# Setting the density of AlGa5N6 (Cm) by adjusting the share of N replaced by P

Question: at which share of N replaced by P does the density of AlGa5N6 (Cm) reach 4.06 g/cm³, within 0.09 g/cm³? Calculations with PBEsol in VASP 6.6.1 answer it. The only available settings are 0, 16.7, 50, 83.3 and 100 %.

A first run at 16.7 % yields 5.29 g/cm³. This is above the target. With a single run the direction is unclear, so 50 % is tried next: 4.68 g/cm³. The linear estimate from the last two runs is about 84 %, so the next run is at 83.3 %, the nearest setting: 4.12 g/cm³. The result is within tolerance, which ends the search after three runs.